For ZnSiN2 (P3m1), the task is to find the share of Zn replaced by Mg at which the lattice parameter a comes to 3.066 Å, give or take 0.002 Å. The runs were done with PET-OMAD-S in UPET. Keep in mind that we can only run the calculations at 0, 33.3, 66.7 and 100 %, so the answer has to be one of those settings.

At 33.3 %, the starting point, the result is 3.052 Å. The value is too low, but a single run cannot show which way the setting should change. A second run at 0 % gives 3.046 Å.

The value moved away from the target, so I went the other way, to 66.7 %, which gives 3.066 Å. This result is within the tolerance, which ends the search.